Which of the gallium-doped crystals that contain germanium has the wanted substitution energy?

In this part we want to find which of 9 gallium-doped crystals that contain germanium has a substitution energy of 0.14 eV, within 0.03 eV. The substitution energy is calculated for one candidate at a time with PBEsol in VASP.

We start from the distances to the site's neighbours of the candidates, which were calculated before:

```
candidate   crystal structure                      defect  mean distance to neighbours (Å)
Si13Ge3                    Cm  Ga-doped, cell of 32 atoms                           2.4003
Mg2GeSnO6                  R3  Ga-doped, cell of 40 atoms                           2.0169
ZnCdSiGeO6                 R3  Ga-doped, cell of 40 atoms                           2.2263
Ru2SiGe                P4/mmm  Ga-doped, cell of 32 atoms                           2.6041
Si3Ge                    Pmma  Ga-doped, cell of 32 atoms                           2.3933
SnGeSiC                P6_3mc  Ga-doped, cell of 32 atoms                           2.3881
SiGe              zinc blende  Ga-doped, cell of 32 atoms                           2.4215
Si9Ge                     R3m  Ga-doped, cell of 40 atoms                           2.4068
Si2GeN4                    Cc  Ga-doped, cell of 28 atoms                           1.8894
```

To pick candidates, we used a trend from earlier results for gallium-doped crystals that contain germanium. There, a larger distance to the site's neighbours mostly comes with a lower substitution energy.

The first candidate is Ga-doped Ru2SiGe, and its substitution energy comes out as -0.44 eV.

This is too low, so next we tried a crystal with a smaller distance to the site's neighbours: Ga-doped Si13Ge3, whose distance to the site's neighbours is 2.4003 Å. It gives 0.48 eV.

A straight line through the last two results puts the target at a distance to the site's neighbours of about 2.4756 Å. Of the candidates left, Ga-doped SiGe comes nearest (2.4215 Å), and it gives 0.13 eV.

That is close enough, so this is the one.